Among 11 crystals that contain silicon, we looked for a crystal whose maximum zone-centre phonon frequency without LO shift came to 375.4 cm⁻¹, to within 6.0 cm⁻¹, running SevenNet-l3i5 in SevenNet 0.13.0 for one candidate at a time. What we knew going in was the mean atomic mass of each candidate, shown below.

```
candidate,structure,mean atomic mass (u)
CoNiSiGe,P2_1/m,54.59
CrWSi4,C2/m,58.03
TaReSi2Pb2,C2/m,139.62
Ir8Si7Ge,R3,112.94
SiGe7,Pmm2,67.06
La2CdSiO6,R-3,51.43
TiIrSi4,Amm2,58.74
Pd4Si3Ge,R3,72.82
LuYNi4Si4,C2/m,61.10
Co3PtSi3Ge,R3,66.10
WMo2Si2Ge4,C2/m,80.27
```

Earlier work on crystals that contain silicon had shown that a higher mean atomic mass mostly meant a lower maximum zone-centre phonon frequency without LO shift, so we chose accordingly.

We picked TaReSi2Pb2 to start with, and it came out at 310.9 cm⁻¹.

To bring the value up, the next pick had a lower mean atomic mass. It was WMo2Si2Ge4, whose mean atomic mass was 80.27 u, and the result was 384.4 cm⁻¹.

The value was too high. Next came Ir8Si7Ge, a crystal with a higher mean atomic mass (112.94 u), and it gave 379.4 cm⁻¹.

That result met the target, and we were done after three runs.